## Among crystals that contain copper, one crystal with the wanted formation energy

Here, 15 crystals that contain copper are candidates for a formation energy of −0.32 eV/atom, with a tolerance of 0.04 eV/atom. Their formation energies are calculated singly with PBE, run in VASP 6.6.1, until one fits.

The following table gives the mean nearest-neighbour distance for every candidate, taken from earlier calculations.

\begin{tabular}{lrr}
\hline
candidate & structure & mean nearest-neighbour distance (Å) \\
\hline
Co3Cu & Cu3Au type & 2.5102 \\
InCu2 & CdI2 type & 2.6256 \\
Al2CoCu & Pmc2\_1 & 2.4673 \\
NiCu2Ag3Sn2 & Pm & 2.7535 \\
CuAg11Sn4 & Amm2 & 2.9457 \\
InCuO & C2/m & 2.0009 \\
NaCuH2O2 & Pccm & 1.4200 \\
Cr4InCuS8 & F-43m & 2.3963 \\
Cu5Pt & Pmmm & 2.5597 \\
CoCuSn2 & Pnnm & 2.5870 \\
In3CuAu2Sn6 & P-3m1 & 2.8650 \\
Cu2ICl & Pmc2\_1 & 2.4341 \\
Cu3Ag3AsN & Pmmm & 2.1491 \\
Cu3AgPt & Cm & 2.5773 \\
Zn6CuO7 & Imm2 & 1.9912 \\
\hline
\end{tabular}

The choice of candidates is guided by a trend seen in earlier results for crystals that contain copper, in which a larger mean nearest-neighbour distance is mostly accompanied by a higher formation energy. The first calculation, for Cu5Pt, yields −0.06 eV/atom. Too high, then. Moving to a smaller mean nearest-neighbour distance leads to Cr4InCuS8 (2.3963 Å), for which the calculation returns −0.67 eV/atom. A linear estimate from the last two results gives a mean nearest-neighbour distance of about 2.4901 Å. Co3Cu is nearest among those left. Its mean nearest-neighbour distance is 2.5102 Å, and it gives 0.12 eV/atom. The target should lie near a mean nearest-neighbour distance of 2.4468 Å, by a straight line through the last two results. Cu2ICl has 2.4341 Å, the nearest value left. The calculation gives −0.31 eV/atom. This crystal is therefore the one sought, and the search ends here.